The question is at which strain along [010] under uniaxial stress the mean nearest-neighbour distance of OsP2 (Pnnm) reaches 2.2957 Å, within 0.0010 Å. I answered it with r2SCAN calculations in the unnamed code. The runs are limited to -0.8, 0, +0.8 and +1.6 %.

The first run, at 0 %, gives 2.2806 Å. Right now the value is too low. Since stretching a crystal usually moves its atoms apart, I moved to +0.8 %. The value there is 2.2883 Å. Drawing a straight line through the last two points puts the target near +1.57 %. The nearest setting I can use is +1.6 %. It gives 2.2963 Å. That is within the tolerance, so the search stops here.